Using VASP 6.6.1 with HSE06, candidates from 12 crystals of three elements are calculated one by one until the minimum direct gap matches 5.0 eV within 0.1 eV. Before these calculations, the structures had been relaxed with another method, r2SCAN.

Each candidate's mean atomic mass is given below. It does not need to be calculated:

<table>
<tr><th>candidate</th><th>structure</th><th>mean atomic mass (u)</th></tr>
<tr><td>Al2TeSe4</td><td>I4/m</td><td>71.06</td></tr>
<tr><td>ScPdSb</td><td>half-Heusler</td><td>91.05</td></tr>
<tr><td>YAuSn</td><td>half-Heusler</td><td>134.86</td></tr>
<tr><td>GaInSe2</td><td>I222</td><td>85.62</td></tr>
<tr><td>Mg2ZnO3</td><td>P-3m1</td><td>27.00</td></tr>
<tr><td>MgZn5Se6</td><td>Pmm2</td><td>68.75</td></tr>
<tr><td>MgGeN2</td><td>I-42d</td><td>31.24</td></tr>
<tr><td>Ag3PO4</td><td>R3c</td><td>52.32</td></tr>
<tr><td>K3AsS4</td><td>I-42m</td><td>40.06</td></tr>
<tr><td>BaBe2P2</td><td>I4/mmm</td><td>43.46</td></tr>
<tr><td>In3SbP2</td><td>I-4m2</td><td>88.03</td></tr>
<tr><td>Hf2CN4</td><td>P-3m1</td><td>60.72</td></tr>
</table>

Earlier results for crystals of three elements show that those with a higher mean atomic mass mostly have a smaller minimum direct gap, and this guides the choice.

The first candidate is MgGeN2, with a minimum direct gap of 4.0 eV.

With the value below the target, Mg2ZnO3 is chosen for its lower mean atomic mass of 27.00 u. It yields 5.1 eV.

That is within the tolerance, so this crystal is the answer, found after two runs.